Sought: a crystal among 14 crystals that contain zinc whose formation energy is -0.619 eV/atom, within 0.080 eV/atom. The formation energy is obtained with MACE-MPA-0 in MACE, for one candidate at a time.

The following table lists the candidates together with their volume per atom, taken from earlier calculations.

\begin{tabular}{lr}
\hline
candidate & volume per atom (Å³) \\
\hline
Mg2ZnHgTe4 (I-42m) & 34.050 \\
MgZnO2 (C2/c) & 9.912 \\
ZnSiO3 (Pnma) & 8.596 \\
Mg2ZnCd2O5 (Cm) & 13.956 \\
MgZnS2 (R3m) & 21.696 \\
Zn2HgSe3 (I2\_12\_12\_1) & 23.317 \\
CdZnS2 (Ima2) & 23.095 \\
ZrTaZnPd (P4mm) & 17.350 \\
Zn4TeSeS2 (P-42m) & 23.439 \\
ZnNi2Cu (Heusler) & 11.774 \\
ZnSe (zinc blende) & 23.742 \\
ZnCdO2 (Pm) & 11.882 \\
Mg5ZnO6 (C2/m) & 9.725 \\
InGaZnO4 (R3m) & 12.208 \\
\hline
\end{tabular}

In the earlier results for crystals that contain zinc, the formation energy was mostly higher for crystals whose volume per atom is larger. This trend guided the order in which candidates were examined. The first candidate is ZnSiO3, and its formation energy comes out as -2.141 eV/atom. With the result too low, CdZnS2 is taken next, as its volume per atom of 23.095 Å³ is larger. It gives -0.707 eV/atom. A straight line through the last two results puts the target at a volume per atom of about 23.985 Å³. Of the remaining candidates, ZnSe comes closest with 23.742 Å³, and it gives -0.727 eV/atom. The result for ZnSe does not follow the rule of thumb and lies further from the target. Other factors besides the volume per atom evidently play a part. The search continues. A crystal with a larger volume per atom is required, as the last value is too low. Mg2ZnHgTe4, whose volume per atom is 34.050 Å³, yields -0.606 eV/atom. The target -0.619 eV/atom is thereby met, so this crystal was taken as the one looked for.